At which biaxial strain in the (001) plane does the band gap of Na2Li3F5 (I4/mmm) come to 7.36 eV, within 0.04 eV? Calculations with PBEsol in VASP 6.6.1 answer this. Calculations can be carried out for -3, -1.5, 0, +1.5 and +3 % only, and at no other setting.

Starting at 0 %, the calculation gives 6.97 eV.

This is below the target. One run does not show which direction to go, so a second run is made at −1.5 %. It gives 7.15 eV.

A straight line through the last two runs reaches the target at about −3.2 %. The nearest available setting is −3 %, which gives 7.33 eV.

The target of 7.36 eV is met within tolerance, and the search stops here.